I wanted to know at which biaxial strain in the (001) plane the density of HfTiGe2 (Pmma) reaches 8.86 g/cm³, within 0.01 g/cm³. I answered this with calculations using PBE in GPAW. Only the settings -1.5, -0.75, 0, +0.75 and +1.5 % are open to calculation here.

My first run was at 0 %, and the result is 8.73 g/cm³. So far the value is too low. Since stretching a crystal usually lowers its density, I moved to -0.75 %, which gives 8.80 g/cm³. A straight line through the last two runs reaches the target at about -1.39 %. The nearest setting available is -1.5 %, which gives 8.86 g/cm³. I accepted this value, since it lies within the tolerance, and made no further runs.